We want to find, among 11 crystals of space group Pm, one with a volume per atom of 30.34 Å³ give or take 0.70 Å³. Each candidate is calculated in turn using the unnamed plane-wave code with PBEsol.

For every candidate the mean atomic mass is known in advance, as shown here.

```
candidate,mean atomic mass (u)
Si3Ge2SnN8,33
Al5InAs3P3,47
BaNa4SrCd2Sb4,86
AlGa2InBiSbAs2,95
CuAg2Ir9,167
Ga2In2BiSbAs2,106
Bi4Te3Se3,146
MnFe2Ni6Pd3,70
Si3GeSn2P8,46
Si5SnN8,27
Ga7SbAs8,76
```

Earlier results for crystals of space group Pm show that those with a higher mean atomic mass mostly have a larger volume per atom. This guides which candidate to try next.

To begin, we calculate BaNa4SrCd2Sb4 and obtain 29.58 Å³.

Since we fell short, the next choice is AlGa2InBiSbAs2, with a higher mean atomic mass of 95 u. Its result is 27.69 Å³.

The result for AlGa2InBiSbAs2 moved away from the target, against the rule of thumb, so mean atomic mass is clearly not the only thing that matters. We need to go up, so we try Ga2In2BiSbAs2, whose mean atomic mass of 106 u is higher. The calculation gives 29.12 Å³.

Too low, so we pick a candidate with a higher mean atomic mass. Bi4Te3Se3 has 146 u and gives 30.72 Å³.

That matches 30.34 Å³ within the tolerance, so this crystal is the one, found after four runs.